The search covers 12 crystals that contain barium, with the goal of a formation energy of −1.13 eV/atom within 0.09 eV/atom. One candidate at a time is calculated with PBEsol, run in GPAW 26.7.0. Previous calculations supply the volume per atom of all candidates, as shown in the table below.

\begin{tabular}{lr}
\hline
candidate & volume per atom (Å³) \\
\hline
Ba2ZrHfO6 (I4/m) & 14.542 \\
BaTi2SnO6 (Amm2) & 12.652 \\
Ba2VGeS6 (P-3m1) & 21.862 \\
Ba2AlPd2 (Fdd2) & 26.293 \\
Ba2HfPbO6 (Fm-3m) & 14.993 \\
BaCuP (P6\_3/mmc) & 22.693 \\
BaSi2 (P6/mmm) & 24.342 \\
BaWO4 (I4\_1/a) & 16.539 \\
Ba2CaIrO6 (Fm-3m) & 14.418 \\
BaPdPb2O4 (I4/mmm) & 16.473 \\
Ba2CuHgO4 (P4/mmm) & 17.978 \\
BaCdCl2F2 (R-3m) & 23.838 \\
\hline
\end{tabular}

In earlier results for crystals that contain barium, candidates with a larger volume per atom have mostly had a higher formation energy. This is used here to narrow the choice. The first candidate is Ba2HfPbO6, and its formation energy comes out as −2.59 eV/atom. The result lies below the target, so the next choice is Ba2VGeS6, with a larger volume per atom of 21.862 Å³. This gives −1.21 eV/atom. That value is close enough to the target of −1.13 eV/atom, so this crystal is the one sought.